### Finding a crystal with a chosen maximum zone-centre phonon frequency without LO shift among crystals of space group P3m1

The target is a maximum zone-centre phonon frequency without LO shift of 397.90 cm⁻¹, within 10.00 cm⁻¹, among 14 crystals of space group P3m1. Calculations with LDA in CP2K 2026.2 were done for one candidate at a time. For each of the candidates, the bulk modulus is known from previous calculations. These values are given below.

<table>
<tr><th>candidate</th><th>bulk modulus (GPa)</th></tr>
<tr><td>Si5Ge</td><td>93</td></tr>
<tr><td>Ti2SeS3</td><td>50</td></tr>
<tr><td>Si5Sn</td><td>83</td></tr>
<tr><td>Al4Sb3As</td><td>60</td></tr>
<tr><td>Ga3SbAsP</td><td>69</td></tr>
<tr><td>Ca2BiCl</td><td>32</td></tr>
<tr><td>InAgSe2</td><td>57</td></tr>
<tr><td>Mo4Te7Se</td><td>45</td></tr>
<tr><td>CdPbI4</td><td>18</td></tr>
<tr><td>In4Se3S</td><td>30</td></tr>
<tr><td>Ga2TeSe</td><td>30</td></tr>
<tr><td>GaInSbN</td><td>78</td></tr>
<tr><td>TiSnSe4</td><td>36</td></tr>
<tr><td>LaYS3</td><td>73</td></tr>
</table>

Earlier results for crystals of space group P3m1 show that those with a higher bulk modulus mostly have a higher maximum zone-centre phonon frequency without LO shift, and this was used to guide the choice of candidates.

The search started with Ga2TeSe, giving a maximum zone-centre phonon frequency without LO shift of 297.52 cm⁻¹.

The value is below the target, so the next candidate has a higher bulk modulus. This is Ti2SeS3 (50 GPa), which gives 401.53 cm⁻¹.

This is within the tolerance, so this crystal is the one that was being looked for.